The target is a volume per atom of 15.673 Å³ for Ti3Ta2Al11 (P4mm), within 0.010 Å³, and the setting to be found is the strain along [100] under uniaxial stress. All runs use PET-OMAD-S in UPET 0.3.1. Calculations can be run only at the following settings: 0, +1.2, +2.4 and +3.6 %.

Starting at +2.4 %, the calculation gives 15.751 Å³.

With the result too high, the choice of the next setting follows from the fact that stretching a crystal usually gives it more volume. Running 0 % gives 15.597 Å³.

From the last two runs, a linear estimate places the target near +1.2 %. The run at +1.2 %, the nearest available setting, gives 15.675 Å³.

That is within the accepted range of the target, so the search finishes here.